Goal: find which of 11 crystals that contain indium has a density of 5.66 g/cm³, within 0.20 g/cm³. Candidates are calculated one at a time with r2SCAN in VASP. The candidates and their known mean atomic masses are listed below.

```json
[
  {"candidate": "Ga3InAs2P2 (Cm)", "mean atomic mass (u)": 67},
  {"candidate": "In2AsP (P4/mmm)", "mean atomic mass (u)": 84},
  {"candidate": "InAu (NiAs type)", "mean atomic mass (u)": 156},
  {"candidate": "V2InC (P6_3/mmc)", "mean atomic mass (u)": 57},
  {"candidate": "In8Cu2AgAu (P422)", "mean atomic mass (u)": 113},
  {"candidate": "InBi (rock salt)", "mean atomic mass (u)": 162},
  {"candidate": "AlGaIn2P4 (P-4m2)", "mean atomic mass (u)": 56},
  {"candidate": "YScAlInN4 (Pm)", "mean atomic mass (u)": 41},
  {"candidate": "AlIn3Sb2P2 (R3m)", "mean atomic mass (u)": 85},
  {"candidate": "ScIn2BN4 (C2/m)", "mean atomic mass (u)": 43},
  {"candidate": "ScInS2 (R3m)", "mean atomic mass (u)": 56}
]
```

For crystals that contain indium, earlier results link a higher mean atomic mass mostly to a higher density. The next candidate is chosen accordingly. The first calculation, for InAu, gives 11.55 g/cm³. Since the value is too high, we pick ScIn2BN4, whose mean atomic mass is lower at 43 u. The result is 6.43 g/cm³. The result is above the target, so the next candidate has a lower mean atomic mass. YScAlInN4, at 41 u, gives 5.59 g/cm³. This crystal is therefore the one looked for. Search complete after three runs.